The density of Ti2TaNbRu4 (P4/mmm) should come to 10.503 g/cm³, within 0.010 g/cm³. The question is which biaxial strain in the (001) plane achieves this. Runs with PET-OMat-S in UPET 0.3.1 are used to find out. Only -1, 0, +1 and +2 % can be used. Other settings are not available for runs.

First run: at 0 %, the value is 10.472 g/cm³.

So far the result is too low. Since stretching a crystal usually lowers its density, the search moves to −1 %. That run gives 10.544 g/cm³. The target, 10.503 g/cm³, sits between two neighbouring settings. These are −1 % and 0 %. Each result is outside the tolerance. 0 % gives the nearer value, 10.472 g/cm³. Interpolating between them gives roughly −0.4 %.